# Finding the pressure that gives Ca (fcc) the wanted mean nearest-neighbour distance

Calculations with the unnamed code at the r2SCAN level are employed to determine the pressure at which the mean nearest-neighbour distance of Ca (fcc) equals 3.810 Å within 0.006 Å. Calculations are available only at 0, 0.5, 1 and 2 GPa, so the answer has to be drawn from these settings.

A calculation at 0 GPa provides the starting value of 3.937 Å. The result so far was too high, and since pressure usually brings the atoms closer together, the next run used 1 GPa, which gave 3.869 Å. Linear estimation from the two most recent results places the target near 1.87 GPa. The closest setting on offer is 2 GPa, where the result is 3.812 Å. Since this meets the target of 3.810 Å within the tolerance, the search ended here, having required three runs in all.

All of the runs mentioned in this section appear in the table below, listed in the order they were performed.

| pressure (GPa) | mean nearest-neighbour distance (Å) |
|---|---|
| 0 | 3.937 |
| 1 | 3.869 |
| 2 | 3.812 |